# Tuning the in-plane stress of Si3Ge2SnC2 (Pm) through the biaxial strain in the (010) plane

Here the task is to find which biaxial strain in the (010) plane gives Si3Ge2SnC2 (Pm) an in-plane stress of 1.8 GPa, within 0.4 GPa, and PBEsol calculations in VASP do the work. We're limited here, because the only settings available for a run are -1.6, -0.8, +0.8 and +1.6 %.

Beginning at -0.8 %, the result is -2.1 GPa. What we have so far is too low. Physics helps here: more stretching needs more tensile stress. Following that, the next setting is +1.6 %, and it gives 4.0 GPa. A straight line through the last two runs reaches the target at about +0.73 %. The nearest setting we can use is +0.8 %, and it gives 2.1 GPa. That result is within the tolerance, and the search ends.